This entry records a search among 14 crystals of three elements for one with a minimum direct gap of 0.989 eV, within 0.100 eV. Candidates are calculated one after another with r2SCAN, using VASP. The geometries come from an earlier relaxation with PBEsol.

The candidates are listed below with their mean atomic mass, which is already known.

| candidate | structure | mean atomic mass (u) |
|---|---|---|
| GaIn3P4 | R3m | 67.3 |
| ReTeS | F-43m | 115.3 |
| In2PBr | Pmn2_1 | 85.1 |
| Cs4PCl | P-6m2 | 99.7 |
| HfPbO3 | cubic perovskite | 86.7 |
| ZnPbTe2 | I4/mcm | 131.9 |
| Pb6SeS5 | C2/m | 123.5 |
| CsPbBr3 | Amm2 | 116.0 |
| Pb4TeSe3 | C2/m | 149.2 |
| ZrSi5N8 | I-4 | 24.6 |
| In8As7P | I-42m | 92.1 |
| GaInN2 | P-4m2 | 53.1 |
| TaNO | P2_1/c | 70.3 |
| NaRhO2 | R-3m | 39.5 |

Among crystals of three elements, a higher mean atomic mass has mostly gone with a smaller minimum direct gap in earlier results. The search uses this to pick the next candidate.

Starting with Pb4TeSe3, the result is 0.665 eV.

The value is below the target. The next candidate has a lower mean atomic mass: ZnPbTe2, at 131.9 u, which gives 0.276 eV.

For ZnPbTe2 the result moves away from the target, which shows that the mean atomic mass does not decide everything. As the result is too low, the search moves to a lower mean atomic mass, choosing ReTeS (115.3 u). This gives 0.767 eV.

Drawing a straight line through the two latest results gives a mean atomic mass of about 107.8 u. Cs4PCl, with 99.7 u, is the nearest of those remaining and gives 0.973 eV.

That matches the target of 0.989 eV, and the search stops after four runs.